## Tuning the density of Cs4Ge3S3 (Fmm2) by pressure

For Cs4Ge3S3 (Fmm2), we look for the pressure that brings the density to 3.969 g/cm³, allowing a tolerance of 0.020 g/cm³. Each run is a calculation with PBEsol in SIESTA. The calculations are limited to a fixed set of settings, namely 0, 0.5, 1 and 1.5 GPa, and no values in between are available.

The first run, at 0.5 GPa, gives 4.068 g/cm³. The value so far is too high. Since pressure raises the density, the next setting should lie on the side this indicates, and so we take 0 GPa, which gives 3.955 g/cm³. This is within the tolerance, and the search is complete after two runs.